The biaxial strain in the (001) plane at which ZnF2 (rutile) attains a prescribed lattice thermal conductivity at 300 K

At which biaxial strain in the (001) plane does the lattice thermal conductivity at 300 K of ZnF2 (rutile) come to 5.7 W/(m K), within a tolerance of 0.1 W/(m K)? Calculations with PET-OMAD-S, carried out in UPET 0.3.1, are used to answer this. Runs were possible at 0, +1, +2 and +3 % only, and the discussion below is confined to these settings.

Beginning at 0 %, the first run returns 7.2 W/(m K). The value obtained at the extreme setting used first is too high. This leaves only the settings on one side to be examined, beginning with +2 %, for which the calculation gives 6.4 W/(m K).

A straight line through the last two results reaches the target at about +3.8 %. The nearest available setting is +3 %, which gives 5.7 W/(m K). This is sufficiently close to the target value of 5.7 W/(m K), and the search ends here.